At which biaxial strain in the (0001) plane does the density of ZrMoS4 (P-6m2) come to 4.58 g/cm³, within 0.01 g/cm³? Calculations with PBE+D3(BJ) in the unnamed plane-wave code answer this. At present, the runs are limited to -2.4, -1.6, -0.8 and 0 %.

At 0 %, the starting run gives 4.51 g/cm³. The value so far is too low. Since stretching a crystal usually lowers its density, the next run uses −0.8 %, which gives 4.58 g/cm³. That result is close enough to 4.58 g/cm³, and the search stops after two runs.